# Search over pressure for a target volume per atom of SiC (zinc blende)

The aim was to find the pressure at which the volume per atom of SiC (zinc blende) reached 10.072 Å³, within 0.030 Å³. Each run was an r2SCAN calculation in VASP. The settings open to the runs were limited to 0, 2, 4 and 8 GPa.

At 2 GPa, the first result was 10.229 Å³. The last value was too high. The next setting, 4 GPa, was taken from the side indicated by the fact that pressure lowers the volume per atom, and the run gave 10.144 Å³.

Continuing the same way, the next run was made at 8 GPa, giving 9.983 Å³. Since 4 GPa and 8 GPa are neighbouring settings and their results enclosed 10.072 Å³, no further runs were possible. Neither was within the tolerance. The closest value, 10.144 Å³, came from 4 GPa, and a straight line between the two results reached the target at about 5.8 GPa.

The table below lists all runs described above, in the order in which they were made.

```json
[
  {"pressure (GPa)": 2, "volume per atom (Å³)": 10.229},
  {"pressure (GPa)": 4, "volume per atom (Å³)": 10.144},
  {"pressure (GPa)": 8, "volume per atom (Å³)": 9.983}
]
```